Among 12 crystals of space group P-6m2, we looked for a crystal whose mean nearest-neighbour distance came to 2.17 Å, to within 0.03 Å, running SevenNet-l3i5 in SevenNet for one candidate at a time. What we knew going in was the mean atomic mass of each candidate, shown below.

```
candidate  mean atomic mass (u)
NaLiB2C2                   12.6
PtRu9                     110.5
GaRu6Sn                    99.4
Na2LiSbO4                  29.8
NbCo4W                     85.4
NbAlMoC                    57.0
TaCu2BrN2                  69.3
TaNbCo6                    78.4
Na2LiAsO4                  24.0
Y4Sb2S3                    77.3
SrAgCO3F                   39.2
Na2LiBiO4                  40.7
```

We relied on a trend from earlier results for crystals of space group P-6m2: a higher mean atomic mass mostly came with a larger mean nearest-neighbour distance.

First up was Na2LiAsO4. Its mean nearest-neighbour distance was 1.97 Å. With the result below the target, we chose Na2LiBiO4, which had a higher mean atomic mass at 40.7 u, and got 2.19 Å. So this crystal was the one, and the search ended.